For HfTiO4 (P2_1/m), we search for the pressure that brings the minimum direct gap to 2.913 eV within 0.005 eV. Each run is a PBE calculation in GPAW. The choice is limited to 0, 1.5, 3 and 6 GPa. Runs at other settings are not possible.

The search begins at 0 GPa, with a result of 2.880 eV. Since the first run, at the very edge of the range, fell short of the target, the search could only move one way. The run at 1.5 GPa followed and returned 2.900 eV. From the last two runs, a linear estimate gives about 2.5 GPa. At 3 GPa, the nearest available setting, the result is 2.924 eV. Neither 1.5 GPa nor 3 GPa gives a result within the tolerance, although the target of 2.913 eV lies between them and they are adjacent among the available settings. The closer of the two is 3 GPa, with 2.924 eV. Drawing a straight line between their results gives an estimate of about 2.3 GPa for the target.